We want to find the pressure at which the lattice parameter c of NbMoTe2Se2 (P-6m2) reaches 13.23 Å, within 0.04 Å. To answer this, we run vdW-DF-cx calculations in SIESTA. The settings open to us are limited to 0, 1.5, 3 and 4.5 GPa, so only these can be considered.

At 0 GPa, the first calculation yields 13.55 Å.

The result is too high. Physics helps with the next choice here: pressure usually shortens the lattice parameters. Following this, we move to 1.5 GPa, which gives 13.35 Å.

A straight line through the last two runs reaches the target at about 2.4 GPa. The nearest setting available is 3 GPa, which gives 13.15 Å.

At this point the search stops. The results for 1.5 GPa and 3 GPa, two adjacent settings, enclose the target of 13.23 Å, but neither is within the tolerance, and no setting lies between them. Of the two, 3 GPa comes closest with 13.15 Å. Interpolating linearly, one would expect the target near 2.4 GPa.

For reference, here are all of these runs again, in the order in which they were made.

```
pressure (GPa)  c (Å)
0               13.55
1.5             13.35
3               13.15
```